Search among crystals that contain tantalum for a target formation energy

Calculations with PBEsol in CP2K are run on 11 crystals that contain tantalum, one after the other, until one has a formation energy of -0.43 eV/atom within 0.10 eV/atom. The volume per atom of each candidate is known from earlier calculations:

```
candidate,structure,volume per atom (Å³)
TiTaSi4,F222,14.21
TaNb3O8,C2/m,11.73
SrCaTaGaO6,I-4,11.92
LiTaO3,R3c,10.48
Rb2TaNbO6,Fm-3m,13.12
CaTa4Sn3O14,R-3m,13.41
TaAlFe2,Heusler,12.48
Li2TaNbO6,C2,11.96
TiTaC2,R-3m,10.41
TaSiC2,P6_3mc,12.19
TaPd,P4/nmm,16.18
```

Earlier results for crystals that contain tantalum show that those with a larger volume per atom mostly have a higher formation energy. This guides the choice.

The first candidate is Li2TaNbO6. Its formation energy comes out at -2.68 eV/atom.

The result falls short of the target. We move to TiTaSi4, with a larger volume per atom of 14.21 Å³, and get -0.64 eV/atom.

This is too low. A crystal with a larger volume per atom is next: TaPd, with 16.18 Å³. It gives -0.38 eV/atom.

This crystal matches the target. No further candidates are needed.